Here the aim is to find, among 12 films with (111) faces, one with a density of states near the Fermi level of 0.287 states/eV per atom, within 0.040 states/eV per atom. The calculations use LDA in Quantum ESPRESSO 7.5 and cover one candidate at a time.

The following table collects known values. It lists the mean nearest-neighbour distance of each candidate, as found in earlier calculations.

| candidate | crystal structure | film | mean nearest-neighbour distance (Å) |
|---|---|---|---|
| Al2Ru(111) | antifluorite | 13.3 Å | 2.449 |
| Ru(111) | – | 13 Å, Ru at the surface | 2.600 |
| ZnPt3(111) | Cu3Au type | 4.5 Å | 2.672 |
| FeNi3(111) | Cu3Au type | 8.0 Å | 2.388 |
| Au3Pt2(111) | – | 12 Å, Pt at the surface | 2.799 |
| PdRu2(111) | – | 13 Å, Pd at the surface | 2.594 |
| Cu2Au3(111) | – | 12 Å, Cu at the surface | 2.631 |
| Nb(111) | bcc | 5.6 Å | 2.603 |
| Al(111) | fcc | 11.6 Å | 2.817 |
| Fe2Au3(111) | – | 12 Å, Fe at the surface | 2.664 |
| Ni(111) | fcc | 5.9 Å | 2.399 |
| Ag3Hg(111) | Cu3Au type | 7.1 Å | 2.852 |

The choice is guided by earlier results. For films with (111) faces, those with a larger mean nearest-neighbour distance mostly show a lower density of states near the Fermi level.

The search begins with Ru(111), which gives 1.213 states/eV per atom. The value is too high. So the search moves to a larger mean nearest-neighbour distance. The next candidate is Ag3Hg(111) (2.852 Å), which gives 0.275 states/eV per atom. This is the crystal that was looked for. The search ends here.